Screening crystals of two elements by maximum atomic spin moment

The question is which of 9 crystals of two elements reaches a maximum atomic spin moment of 3.777 μB, within 0.070 μB. I compute the candidates one by one with r2SCAN in Quantum ESPRESSO. The geometries used here had been relaxed with PBEsol in advance. For each candidate, the density of states near the Fermi level is available from earlier calculations:

<table>
<tr><th>candidate</th><th>structure</th><th>DOS within 0.2 eV of the Fermi level (states/eV per atom)</th></tr>
<tr><td>Mn3P4</td><td>Immm</td><td>0.6</td></tr>
<tr><td>FeSi</td><td>P6_3/mmc</td><td>0.6</td></tr>
<tr><td>Fe3N</td><td>P-6m2</td><td>0.8</td></tr>
<tr><td>MnNi</td><td>CsCl type</td><td>0.5</td></tr>
<tr><td>CoCu</td><td>NiAs type</td><td>0.6</td></tr>
<tr><td>CrP</td><td>rock salt</td><td>0.3</td></tr>
<tr><td>Co3Ir</td><td>Pmm2</td><td>0.8</td></tr>
<tr><td>CoNi3</td><td>C2/m</td><td>1.1</td></tr>
<tr><td>MnPt</td><td>P4/mmm</td><td>0.2</td></tr>
</table>

Earlier results for crystals of two elements show that those with a higher density of states near the Fermi level mostly have a smaller maximum atomic spin moment. I used this to choose among the candidates.

1. Fe3N comes first, and its maximum atomic spin moment is 2.844 μB.
2. Since the value is below the target, I choose MnNi, whose density of states near the Fermi level is lower at 0.5 states/eV per atom. Its result is 3.807 μB.

So this crystal is the one I was looking for, found after two runs.